We look among 8 crystals of space group Pm for one with a band gap of 3.93 eV, within 0.07 eV. The candidates are calculated one after the other with optB88-vdW, using SIESTA. All structures had first been relaxed with PBEsol, and the calculations were then done on them.

As a guide, the table below shows the mean atomic mass of each candidate, known beforehand.

```
candidate   mean atomic mass (u)
Si2GeN4                    26.40
AlGaAsP                    50.65
Si2GeSn3N8                 42.64
Y2GaBAs4                   69.75
Ta3VO10                    53.84
Y2GaBSb4                   93.17
Y2GaBP4                    47.78
Y2GaBN4                    39.30
```

Since earlier results for crystals of space group Pm show the band gap mostly to be smaller when the mean atomic mass is higher, the candidates are chosen with this in mind.

Starting with Y2GaBSb4, we obtain a band gap of 0.00 eV. Since the value falls short of the target, the next candidate should have a lower mean atomic mass. This is Si2GeN4, at 26.40 u, which yields 3.90 eV. So Si2GeN4 is the crystal sought, with a value of 3.90 eV against 3.93 eV, found after two runs in all.